The task is to find the strain along [001] under uniaxial stress at which MgZn2SnO4 (Cm) has a minimum direct gap of 1.633 eV, to within 0.010 eV. Each run uses LDA in CP2K 2026.2. Runs can only be done at 0, +1.5, +3 and +4.5 %. Nothing in between is available.

A first run at 0 % gives a value of 1.655 eV.

With the first run at an extreme setting giving too high a value, there was only one way to go, and +1.5 % was run next, giving 1.606 eV. Settings 0 % and +1.5 % are neighbours, and their results enclose 1.633 eV. Both miss the tolerance. The best available choice is 0 %, giving 1.655 eV, while a straight line between the two results crosses the target at about +0.7 %.